Goal: find which of 11 crystals of space group I-4 that contain oxygen has an elastic constant C12 of 48.57 GPa, within 7.00 GPa. We calculate the elastic constant C12 one candidate at a time with SevenNet-l3i5 in SevenNet. Earlier calculations supply the volume per atom of the candidates. They appear in the following table.

```
candidate   volume per atom (Å³)
ZrHfTiGeO8                  10.8
LaScTaNbO8                  12.9
YMg4NbO8                    14.7
Mg4NbInO8                   14.2
ZrHfGe2O8                   10.7
ScSbO4                      27.2
GeCO4                       11.4
Mg4ScNbO8                   13.9
Zn4SiGeO8                   12.2
HfGe2SnO8                   10.7
ZrHfNbAlO8                  10.9
```

Within crystals of space group I-4 that contain oxygen, earlier results show that a larger volume per atom mostly means a lower elastic constant C12. The search relies on this rule for these crystals only. First candidate: HfGe2SnO8. Its elastic constant C12 comes out at 169.35 GPa. Too high. We pick YMg4NbO8 with a larger volume per atom of 14.7 Å³ and obtain 69.80 GPa. The result lies above the target. Next is ScSbO4, whose volume per atom is larger (27.2 Å³), and it yields 5.20 GPa. The search ends with no match after three runs. Judging by the results and the guiding rule, the wanted volume per atom lies between 14.7 Å³ and 27.2 Å³, but the untried candidates offer nothing there. The best result remains 69.80 GPa for YMg4NbO8.